**Finding the pressure that gives RbIO4 (F-43m) a chosen volume per atom**

At which pressure does the volume per atom of RbIO4 (F-43m) reach 21.71 Å³, within 0.30 Å³? Calculations with PBE in GPAW answer this. Calculations are available only at 0, 1.5, 3 and 6 GPa.

At 0 GPa, the first run gives 26.02 Å³. So far the result is too high, and pressure lowers the volume per atom. The search therefore continues with 1.5 GPa, giving 23.24 Å³. The last two runs, joined by a straight line, point to about 2.3 GPa. At 3 GPa, the nearest available setting, the value is 21.79 Å³. That lies close enough to the target of 21.71 Å³, and the search stops here.